The aim is the pressure at which RuPbO3 (cubic perovskite) has a density of states at the Fermi level of 0.493 states/eV per atom, within 0.005 states/eV per atom. Runs with PBE in the unnamed plane-wave code are used to find it. The available settings are limited to 0, 2.5, 5, 7.5 and 10 GPa.

At 10 GPa, the first result is 0.549 states/eV per atom. With the extreme setting, the first result was too high. The search therefore continued on the one remaining side with 5 GPa, which gave 0.495 states/eV per atom. The value is close enough to the target, so no further run is needed. The search took two runs.